A series of PET-OMat-S calculations in UPET 0.3.1 was undertaken to establish the biaxial strain in the (001) plane at which the in-plane stress of Al3Pt5 (Pbam) lies within 0.50 GPa of −2.87 GPa. Runs are possible at -2.4, -1.2, +1.2 and +2.4 % and at no other settings.

The initial run was made at +1.2 % and produced 2.45 GPa. The value obtained so far is too high. Since more stretching needs more tensile stress, the next run was made at −2.4 %, which gives −5.94 GPa. A linear estimate from the last two results places the target at about −1.1 %. The run was made at −1.2 %, the closest setting available, and yielded −2.88 GPa. The tolerance is met, and the search is accordingly closed.